Tuning the band gap of AlN (wurtzite) by thickness of a film with (10-10) faces

At what thickness of a film with (10-10) faces does the band gap of AlN (wurtzite) equal 2.736 eV to within 0.010 eV? This is determined by PBEsol calculations in VASP. The set of permitted settings is restricted to 8.1, 10.8, 13.5 and 16.2 Å.

A first calculation at 8.1 Å returns 2.542 eV. With 10.8 Å, the next run gives 2.644 eV. This setting was chosen because the first run, made at the outermost available setting, gave a value below the target, which leaves settings on one side only. The last step fell short of the target. A run further along, at 13.5 Å, yields 2.699 eV. Since the value approached the target without reaching it, the setting is moved further, to 16.2 Å, giving 2.734 eV. The result lies within the tolerance, so the search ends here.

The runs are summarized in the following table, in chronological order.

```
thickness (Å)  band gap (eV)
8.1                    2.542
10.8                   2.644
13.5                   2.699
16.2                   2.734
```